Our aim is a crystal with a minimum direct gap of 5.9 eV, within 0.2 eV, among 14 crystals of three elements. We calculate candidates one after the other with PBEsol in GPAW 26.7.0. These calculations start from structures that we relax beforehand with PBE.

We already know the mean atomic mass of all candidates, as the following table shows.

<table>
<tr><th>candidate</th><th>structure</th><th>mean atomic mass (u)</th></tr>
<tr><td>Ag2PbO2</td><td>C2/c</td><td>90.99</td></tr>
<tr><td>TiGe2O6</td><td>C2</td><td>32.12</td></tr>
<tr><td>Al3As2P</td><td>P3m1</td><td>43.63</td></tr>
<tr><td>WPbO4</td><td>I4_1/a</td><td>75.84</td></tr>
<tr><td>Ta3NbO10</td><td>Pm</td><td>56.84</td></tr>
<tr><td>In2HgS4</td><td>P-42m</td><td>79.78</td></tr>
<tr><td>Ge2SiN4</td><td>R3m</td><td>32.77</td></tr>
<tr><td>PbTiO3</td><td>I4/m</td><td>60.61</td></tr>
<tr><td>GaAlSb2</td><td>Pmc2_1</td><td>85.06</td></tr>
<tr><td>HfSi2O6</td><td>C2</td><td>36.74</td></tr>
<tr><td>NbBiTe5</td><td>Pm</td><td>134.27</td></tr>
<tr><td>B3BiO6</td><td>C2</td><td>33.74</td></tr>
<tr><td>SiCO4</td><td>F-43m</td><td>17.35</td></tr>
<tr><td>AlGa5As6</td><td>Cm</td><td>68.76</td></tr>
</table>

Earlier results for crystals of three elements show that those with a higher mean atomic mass mostly have a smaller minimum direct gap, and this guides the choice. We start with AlGa5As6, which gives 0.3 eV. We are below the target and move to a lower mean atomic mass: SiCO4, at 17.35 u, yields 5.9 eV. With this result the crystal matches 5.9 eV, and the search stops after two runs.